Searching crystals of four elements for a desired transverse speed of sound

The question here is which of 12 crystals of four elements has a transverse speed of sound of 3.19 km/s to within 0.08 km/s. We calculate the transverse speed of sound candidate by candidate with MACE-MPA-0, using MACE 0.3.16. We start from the volume per atom values of the candidates, which earlier calculations have already provided.

<table>
<tr><th>candidate</th><th>structure</th><th>volume per atom (Å³)</th></tr>
<tr><td>KBa2Ta3O9</td><td>P-3m1</td><td>13.80</td></tr>
<tr><td>MgTi4ZnS8</td><td>F-43m</td><td>19.13</td></tr>
<tr><td>Zr2TiWSi4</td><td>Pm</td><td>15.96</td></tr>
<tr><td>BaHf2PbO6</td><td>Pmm2</td><td>14.76</td></tr>
<tr><td>Zr2Pt2Si3Ge</td><td>Pmm2</td><td>16.92</td></tr>
<tr><td>La2TiPbO6</td><td>R-3</td><td>15.35</td></tr>
<tr><td>Ta2Nb2VC5</td><td>R3m</td><td>10.90</td></tr>
<tr><td>CoPd2PtSi4</td><td>Pm</td><td>14.11</td></tr>
<tr><td>HfSnPb2O6</td><td>P4/mmm</td><td>14.15</td></tr>
<tr><td>TaAlWC</td><td>R3m</td><td>14.25</td></tr>
<tr><td>Ti3Al2MoN2</td><td>P3m1</td><td>13.11</td></tr>
<tr><td>VInCd2O6</td><td>C2/m</td><td>12.16</td></tr>
</table>

In earlier results for crystals of four elements, candidates with a larger volume per atom mostly had a lower transverse speed of sound, so we let the volume per atom steer the search. We begin with La2TiPbO6, whose transverse speed of sound comes out at 2.40 km/s. Since the value is too low, the next candidate should have a smaller volume per atom. We chose Ti3Al2MoN2, with 13.11 Å³, and found 4.67 km/s. The last two results, joined by a straight line, suggest a volume per atom of about 14.57 Å³. Among the remaining crystals, BaHf2PbO6 with 14.76 Å³ is closest. Its result is 2.97 km/s. A linear estimate from the two latest results points to a volume per atom around 14.55 Å³, and TaAlWC (14.25 Å³) is the nearest candidate still left. It gives 2.19 km/s. TaAlWC does not follow the rule of thumb: its result lies further from the target, so the volume per atom is not the whole story. The search continues. To bring the result up, we pick a crystal with a smaller volume per atom, namely KBa2Ta3O9 (13.80 Å³), and obtain 3.24 km/s. This is within the tolerance of the target value, so this crystal is the one we were looking for, found after five runs.